Finding the thickness of a film with (001) faces that gives CO2 (P4_12_12) a target minimum direct gap

Calculations with PBE, done in Quantum ESPRESSO, are used to find the thickness of a film with (001) faces at which the minimum direct gap of CO2 (P4_12_12) comes to 5.34 eV, within a tolerance of 0.02 eV. For reference, the available settings are 4.2, 8.5, 12.7 and 16.9 Å, and no others.

The search starts at 8.5 Å, with a result of 5.77 eV. That lies too high. To see how the value responds, a second run follows at 4.2 Å, giving 5.33 eV. That is close enough to the target of 5.34 eV, and the search stops here.